To find the share of Ti replaced by Sn at which the lattice parameter a of HfTi3O8 (P3m1) comes to 6.2242 Å (within 0.0100 Å), I ran PBE calculations in VASP 6.6.1. As for the grid, it covers 0, 33.3, 66.7 and 100 % and nothing in between, since no other settings could be run.

First try: 100 %, which gives 6.3208 Å. With the first run at the end of the range already too high, the search could only move one way. Running 66.7 % gave 6.2298 Å. That is within tolerance of the target, so the search stops here.